Using PBE in VASP, we determined the pressure required for the lattice parameter c of Mg3BiAs (Cmme) to equal 6.2690 Å within 0.0100 Å. Runs are available at 0, 1, 2 and 4 GPa and at no other settings.

At 0 GPa, the initial run gave a value of 6.5556 Å. It is known that pressure usually shortens the lattice parameters. With the current value too high, the search moved to 2 GPa, where the result was 6.4252 Å. A straight line through the last two points reaches the target at about 4.4 GPa. The nearest available setting is 4 GPa, which gave 6.2696 Å. The result is within the tolerance, and no further runs were needed. In total the search took three runs.